### Finding the strain along [11-20] under uniaxial stress that gives BN (P6_3/mmc) the wanted volume per atom

At which strain along [11-20] under uniaxial stress does the volume per atom of BN (P6_3/mmc) come to 9.09 Å³, within 0.01 Å³? We answer this with calculations using GFN1-xTB in tblite. Calculations were possible only at -2.4, -1.6, -0.8 and 0 %.

At 0 %, the first calculation gives 9.19 Å³. The value so far is too high. Since stretching a crystal usually gives it more volume, the next setting should lie on the side that corrects this, so we try -0.8 %, which gives 9.14 Å³.

From the last two runs, a linear estimate gives about -1.60 %. We take the nearest available setting, -1.6 %, and obtain 9.09 Å³. The result is within the tolerance, so the search is complete after three runs in total.